## Finding the strain along [001] under uniaxial stress at which Ba8Bi4NF (C2/m) reaches a target volume per atom

At what strain along [001] under uniaxial stress is the volume per atom of Ba8Bi4NF (C2/m) 37.68 Å³, to within 0.02 Å³? We find out with AM05 calculations in SIESTA. Runs are possible only at -0.5, 0, +0.5 and +1 %.

We start at 0 % and get 37.80 Å³. The current result is too high. It is known that stretching a crystal usually gives it more volume. This points to -0.5 %, which gives 37.69 Å³. The result is close enough to the target of 37.68 Å³. The search stops here.